A target minimum direct gap among crystals that contain nitrogen

Among 10 crystals that contain nitrogen, we seek one with a minimum direct gap of 3.458 eV, allowing a deviation of 0.100 eV. Each candidate is calculated separately with HSE06, using VASP. The geometries come from an earlier relaxation with PBE+D3(BJ) and were kept as they were for the present calculations.

The following table lists the candidates together with their mean atomic masses, which were available beforehand.

```
candidate	mean atomic mass (u)
Al2PN (P-6m2)	24.74
AlBAsN (P-6m2)	31.68
Zn2NCl (P3m1)	45.05
AlBN2 (P-3m1)	16.45
InN (zinc blende)	64.41
AlGa5N6 (P-6m2)	38.30
Al2GaN3 (P-3m1)	27.62
B2PN (Pmm2)	16.65
AlB5N6 (P-62m)	13.76
Zn2IN (P3m1)	67.92
```

In earlier results for crystals that contain nitrogen, a smaller minimum direct gap mostly appears together with a higher mean atomic mass, and the search used this relation to decide which candidates to calculate.

A first calculation, for AlB5N6, returns 4.738 eV.

Since the value lies above the target, the search moves to a higher mean atomic mass and takes AlBAsN (31.68 u), which yields 1.285 eV.

From a straight line through the previous two points, the target should correspond to a mean atomic mass of about 20.40 u. The candidate nearest to this is B2PN, with 16.65 u, which gives 1.878 eV.

Since the value lies below the target, the search moves to a lower mean atomic mass and takes AlBN2 (16.45 u), which yields 3.481 eV.

With this the search ended, since this crystal meets the target of 3.458 eV, after four runs in total.